We looked for the thickness of a film with (001) faces that brings the electron affinity of TiO2 (I4_1/amd) to 4.847 eV (tolerance 0.010 eV), calculating with PBEsol in GPAW. Relaxation of the structures had been done with PBE ahead of these runs. Calculations can only be run at the following settings: 4.9, 7.3, 9.7 and 12.1 Å.

Starting at 7.3 Å, we obtain 4.769 eV. The value is below the target. With only one point the direction is unclear, so a second run at 4.9 Å was made, giving 4.432 eV.

The result moved away from the target, so the next run is at 9.7 Å, in the opposite direction, giving 4.843 eV. That falls within the tolerance, which ends the search after three runs.

For reference, the table below gives every run in the order it was made.

```
thickness (Å)  electron affinity (eV)
7.3                             4.769
4.9                             4.432
9.7                             4.843
```